Finding a crystal with a given band gap among crystals that contain aluminium

HSE06+D3(BJ)-ATM calculations in the unnamed plane-wave code, done one candidate at a time, are used to find which of 13 crystals that contain aluminium has a band gap within 0.200 eV of 1.791 eV. Before these calculations, all structures were relaxed with a different method, PBEsol. The table gives the known mean atomic mass of every candidate.

| candidate | structure | mean atomic mass (u) |
|---|---|---|
| Al4SnO8 | C2/m | 27.3 |
| AlGa2In3Sb6 | C222 | 103.5 |
| Y2Al5GaN8 | P4/mmm | 30.9 |
| Y6AlInN8 | C2/m | 49.2 |
| AlN | wurtzite | 20.5 |
| Al5In2Sb4AsP2 | Cm | 70.6 |
| ScAl2Ga3N6 | P3m1 | 32.7 |
| Ga3AlAs4 | R3m | 67.0 |
| Al2O3 | Pbcn | 20.4 |
| TaAlN2 | P3m1 | 59.0 |
| AlGa2In3As6 | C222 | 80.0 |
| YAl3Ga2N6 | Cm | 32.8 |
| SrHfAl2O6 | P4/mmm | 41.6 |

Earlier results for crystals that contain aluminium show that those with a higher mean atomic mass mostly have a smaller band gap, and we use this to guide the choice.

First, ScAl2Ga3N6 is calculated, with a result of 3.860 eV. Because the last result is too high, the next choice is TaAlN2, a crystal with a higher mean atomic mass (59.0 u). It gives 0.000 eV. We next take Y6AlInN8, whose mean atomic mass of 49.2 u is closest to the linear estimate of 46.8 u from the last two results. It gives 1.661 eV. The result is within the tolerance, so this is the crystal we were looking for.